**A search over biaxial strain in the (001) plane for the wanted band gap of SiGe5N8 (F-43m)**

Which biaxial strain in the (001) plane brings the band gap of SiGe5N8 (F-43m) to 1.825 eV? We accept anything within 0.010 eV. To find out, we run PBE+D3 in CP2K. One point on the geometry. The structures come from an earlier relaxation with PBEsol. Nothing between the listed points is computed. The available settings are -3, -2, -1 and 0 %.

The first run is at 0 %. It gives 1.980 eV. With the extreme setting yielding an excessive value in the first run, the remaining candidates all lie on a single side. The subsequent calculation at -1 % returns 1.907 eV.

The last two runs define a straight line. That line reaches the target around -2.1 %. So we go to -2 %, which gives 1.831 eV. That result falls inside the tolerance. The search ends here, with three runs in total.